Among 12 sheets that contain aluminium, I want the one whose minimum direct gap comes to 1.62 eV within 0.05 eV. The minimum direct gap is calculated with PBE in GPAW 26.7.0, candidate by candidate.

Table of mean nearest-neighbour distance for the candidates, taken from earlier calculations:

| candidate | mean nearest-neighbour distance (Å) |
|---|---|
| Al2Ge2S5 | 2.5248 |
| AlBi2SbTe6 | 2.9276 |
| Al6TeSe3S2 | 2.4353 |
| Al6Se5S | 2.4373 |
| AlInO3 | 1.9858 |
| AlP | 2.2769 |
| AlBP2 | 1.9730 |
| Al4Se3S | 2.4205 |
| Al3Se2S | 2.4009 |
| AlSb | 2.5694 |
| AlGaO3 | 1.8638 |
| AlAs | 2.3655 |

I go by a trend from earlier results for sheets that contain aluminium: the ones with a larger mean nearest-neighbour distance mostly have a smaller minimum direct gap.

I begin with AlP and get 2.62 eV. Too high, so next a crystal with a larger mean nearest-neighbour distance: AlBi2SbTe6, at 2.9276 Å. It gives 0.88 eV. The linear estimate from the last two results is a mean nearest-neighbour distance of roughly 2.6509 Å. The closest remaining candidate is AlSb, at 2.5694 Å. Result: 1.59 eV. This is the crystal sought. Search finished after three runs.